The biaxial strain in the (001) plane at which ZrSi2 (Cmcm) reaches a target in-plane stress

The question here is which biaxial strain in the (001) plane sets the in-plane stress of ZrSi2 (Cmcm) to 2.6 GPa, within 0.3 GPa, and we answer it with PBEsol calculations in VASP. Only the settings -1, -0.5, +0.5 and +1 % are open to calculation.

The first run, at -0.5 %, gives -1.3 GPa.

The current result is too low. It is known that more stretching needs more tensile stress. The search accordingly steps to +1 %, where the value becomes 2.5 GPa.

With this value inside the tolerance, no further run is needed.